# Picking a crystal by formation energy from crystals with the spinel structure

I look among 11 crystals with the spinel structure for one with a formation energy of −1.43 eV/atom, to within 0.06 eV/atom. Each candidate is calculated in turn with PBEsol in VASP. Known mean atomic mass of each candidate:

```
candidate  mean atomic mass (u)
AlNi2O4                   29.77
K2MoO4                    34.02
Sc2ZnO4                   31.33
AlCo2O4                   29.83
MgNi2O4                   29.38
Fe2SiO4                   29.11
LiMn2O4                   25.83
Cu2SnO4                   44.26
CuRh2S4                   56.80
ZnNi2O4                   35.25
CuRh2Te4                 111.40
```

For crystals with the spinel structure, earlier results suggest that the formation energy is mostly higher where the mean atomic mass is higher. I pick candidates on that basis. I start with Fe2SiO4: −1.78 eV/atom. That is below the target. I move to a higher mean atomic mass and take Cu2SnO4 (44.26 u), which gives −0.91 eV/atom. Linear estimate: a mean atomic mass of about 35.20 u. Among the remaining crystals ZnNi2O4 comes closest at 35.25 u. It gives −1.06 eV/atom. Too high, so next a crystal with a lower mean atomic mass: MgNi2O4, at 29.38 u. It gives −1.39 eV/atom. It matches −1.43 eV/atom within the tolerance, so this is the crystal I wanted.